Which of 10 crystals of space group Amm2 has a volume per atom of 23.274 Å³, within 0.600 Å³? The volume per atom is calculated with PBEsol in Quantum ESPRESSO 7.5, one candidate at a time. The mean atomic mass, already known, is listed for each candidate:

```json
[
  {"candidate": "SrHf2PbSe6", "mean atomic mass (u)": 112.6},
  {"candidate": "Sr2HfTiO6", "mean atomic mass (u)": 49.8},
  {"candidate": "TiPN3", "mean atomic mass (u)": 24.2},
  {"candidate": "Nb3B2C", "mean atomic mass (u)": 52.1},
  {"candidate": "TiNbSi4", "mean atomic mass (u)": 42.2},
  {"candidate": "Ga2In2AsP3", "mean atomic mass (u)": 67.1},
  {"candidate": "Zr2HfTiO8", "mean atomic mass (u)": 44.7},
  {"candidate": "BaZr2PbO6", "mean atomic mass (u)": 62.3},
  {"candidate": "CuRuBC", "mean atomic mass (u)": 46.9},
  {"candidate": "CoCuBC", "mean atomic mass (u)": 36.3}
]
```

Among crystals of space group Amm2, earlier results indicate that a higher mean atomic mass mostly goes with a larger volume per atom. The choice of candidates was guided by this.

1. For Nb3B2C, taken first, the volume per atom is found to be 11.869 Å³.
2. This is too low, so a crystal with a higher mean atomic mass is taken next: SrHf2PbSe6, with 112.6 u. It gives 26.364 Å³.
3. Too high. Next is Ga2In2AsP3, whose mean atomic mass is lower (67.1 u). Result: 23.267 Å³.

This crystal is the one sought, and the search ends here.